**Strain along [110] under uniaxial stress as a control parameter for the band gap of Na4MgTe2Cl2 (I4/mmm)**

This section determines which strain along [110] under uniaxial stress brings the band gap of Na4MgTe2Cl2 (I4/mmm) to 0.66 eV within 0.01 eV, using PBE in the unnamed code. Calculations are available only at -2.25, -1.5, -0.75 and 0 %.

At 0 %, the starting point, the value is 0.73 eV.

A value that is too high at the extreme setting of the range leaves only one direction open. The search continued with -0.75 % and obtained 0.70 eV.

From a linear estimate through the last two points, the target lies at about -1.75 %. The next run therefore uses -1.5 % and gives 0.66 eV.

This satisfies the tolerance around the target 0.66 eV, and the search concludes after three runs.